In this example we want to find the biaxial strain in the (001) plane at which the volume per atom of Li2TiO3 (C2/c) comes to 8.740 Å³, within 0.020 Å³. We answer this with calculations using PBE in VASP 6.6.1. Only -2.4, -1.6, -0.8 and 0 % are available as settings for the runs, and any answer must be chosen from among them.

To get started, we calculate at 0 % and obtain 8.841 Å³.

Because the current value is too high, we need to push it the other way. Here a basic physical fact helps: stretching a crystal usually gives it more volume. Following it, we choose -0.8 % and obtain 8.728 Å³.

This is close enough to 8.740 Å³ to count as a match, so no further runs are needed. In total we made two runs.

By interpolating between our results, we find that exactly 8.740 Å³ corresponds to about -0.715 %.